**Zr2CuAgSi4 (P-4m2): locating a target uniaxial stress as a function of strain along [110] under uniaxial stress**

This search addresses the strain along [110] under uniaxial stress at which Zr2CuAgSi4 (P-4m2) attains a uniaxial stress of 2.408 GPa (tolerance 0.300 GPa), using CP2K at the LDA level. The accessible settings were limited to -1, -0.5, +0.5 and +1 %, and no intermediate values were considered.

An initial run at −1 % yields −2.669 GPa. The value obtained so far was too low. Since more stretching needs more tensile stress, the search was moved to −0.5 %, where −1.294 GPa was obtained. A linear estimate from the last two runs places the target near +0.85 %, so the closest available setting, +1 %, is used next and yields 2.459 GPa. This result is within the tolerance, so the search was concluded.